This search concerned the share of As replaced by Sb needed for In2AsP (P3m1) to reach a lattice parameter a of 4.222 Å, within 0.007 Å. The lattice parameter a was calculated with PBEsol, using VASP. The calculations were restricted to the settings 0, 33.3, 66.7 and 100 %, and no other values were accessible.

A first run was made at 33.3 % and gave 4.269 Å. The value was too high. Since one run alone did not show which way to go, a second run followed at 100 %, giving 4.368 Å. Drawing a straight line through the last two results placed the target near 2 %. The closest setting available was 0 %, and it gave 4.221 Å. That value was close enough to 4.222 Å, and no further runs were made. In total the search took three runs.